I looked for the thickness of a film with (101) faces that brings the work function of Ta2Co (I4/mcm) to 4.323 eV, within 0.001 eV, using r2SCAN in VASP 6.6.1. The structures themselves come from an earlier relaxation with PBE, not with the method used here. Only 3.9, 5.8, 7.7 and 9.7 Å are available as settings for the runs, so intermediate values can't be checked directly.

Starting at 3.9 Å, the result is 4.169 eV.

That first value was too low, and because it came from the setting at the edge of the range, there's just one direction left to try. 7.7 Å came next and gave 4.320 eV.

The value moved towards the target without reaching it, so 9.7 Å, further along, is next. It comes out at 4.323 eV.

This one is inside the tolerance, which ends the search.